Which of 14 crystals that contain tellurium has a maximum zone-centre phonon frequency without LO shift of 287.2 cm⁻¹, within 8.0 cm⁻¹? The maximum zone-centre phonon frequency without LO shift was calculated with PBE in CP2K 2026.2, one candidate at a time. The table below gives the mean atomic mass of each candidate, which is known beforehand.

```
candidate,mean atomic mass (u)
Y4As2Te3 (P-6m2),98.70
GaInTeSe (Fmmm),97.78
Sc2GeTe4 (I-4m2),96.13
Cd3Hg2Te5 (R3m),137.64
InCuTe2 (C2/m),108.39
Sn2TeN (Pmm2),94.76
GeTeO4 (Cmmm),44.04
PtTe (WC type),161.34
K2LaScTe4 (C2/m),96.56
GaAuTe2 (R3m),130.47
SrLi3ScTe4 (P-43m),73.76
BaSrZr2Te6 (P-6m2),117.30
Cd2TeSe (R3m),107.85
YAuTe2 (R3m),135.27
```

Earlier data on crystals that contain tellurium point the way here. Those with a higher mean atomic mass mostly show a lower maximum zone-centre phonon frequency without LO shift. The search begins with Y4As2Te3, which gives 211.3 cm⁻¹. Since the value is too low, the next candidate should have a lower mean atomic mass. That is SrLi3ScTe4, at 73.76 u, and it yields 335.6 cm⁻¹. A straight-line estimate through the last two results lands at a mean atomic mass of about 83.47 u. Since Sn2TeN, at 94.76 u, is closest among the rest, it was run next and gave 283.1 cm⁻¹. This crystal is the one we were looking for, so the search stops here.